## Searching crystals that contain zirconium for a chosen mean nearest-neighbour distance

The task: find, among 12 crystals that contain zirconium, a crystal whose mean nearest-neighbour distance equals 1.982 Å to within 0.020 Å. r2SCAN calculations in the unnamed code handle one candidate at a time. The candidates and their known mean atomic masses:

| candidate | structure | mean atomic mass (u) |
|---|---|---|
| ZrWO5 | Pm | 50.72 |
| ZrMo2CN2 | Imm2 | 53.86 |
| ZrTa | Cmmm | 136.09 |
| ZrTaMo2Si4 | Pmm2 | 72.05 |
| ZrTaAlC | P6_3mc | 77.79 |
| Zr2HfTiO8 | P2/m | 44.73 |
| ZrTiO4 | I-4m2 | 33.85 |
| Zr2SnPbO6 | Pmm2 | 60.44 |
| ZrHfO4 | Pnc2 | 55.62 |
| ZrTaN2 | P-3m1 | 75.05 |
| Zr6AlSnC2 | Fm-3m | 71.71 |
| ZrRuPb2O6 | Fm-3m | 70.27 |

Earlier results for crystals that contain zirconium show that those with a higher mean atomic mass mostly have a larger mean nearest-neighbour distance. We use this to guide the choice.

ZrTaAlC comes first. Its mean nearest-neighbour distance is 2.382 Å. Since the value is too high, we choose Zr2HfTiO8, with a lower mean atomic mass of 44.73 u, and obtain 2.037 Å. A linear estimate from the last two results suggests a mean atomic mass of roughly 39.46 u. The closest remaining candidate is ZrTiO4 (33.85 u), which yields 1.983 Å. With 1.983 Å, ZrTiO4 answers the question after three runs.